At what pressure is the volume per atom of As2H2C9S2Cl2 (P-1) equal to 15.292 Å³, within 0.070 Å³? rVV10 calculations in VASP 6.6.1 give the answer. Calculations can be done at 0, 0.5, 1 and 2 GPa and at no other setting.

The search starts at 0 GPa, with a result of 15.781 Å³. 1 GPa comes next, because pressure lowers the volume per atom and the value so far is too high. It gives 14.918 Å³. The last two results, joined by a straight line, hit the target at about 0.57 GPa. A run at 0.5 GPa, the nearest setting, gives 15.299 Å³. The result lies within the tolerance, so no further run is needed.